# Strain along [010] under uniaxial stress as a means of setting the band gap of NaGe2N3 (Cmc2_1)

At which strain along [010] under uniaxial stress does the band gap of NaGe2N3 (Cmc2_1) reach 2.407 eV, within 0.005 eV? This was determined by optB88-vdW calculations in CP2K. The geometries were taken from an earlier relaxation performed with PBE. Runs can be carried out at -2.25, -1.5, -0.75 and 0 % and at no other settings.

The search begins at 0 %, where the result is 2.342 eV. With the first run at the outermost setting and its value too low, only settings on the opposite side are left to consider. The next run, at -0.75 %, gives 2.377 eV. A straight line through the last two runs reaches the target at about -1.39 %. The nearest available setting, -1.5 %, gives 2.410 eV. This agrees with the target of 2.407 eV within the tolerance, and the search ends after three runs.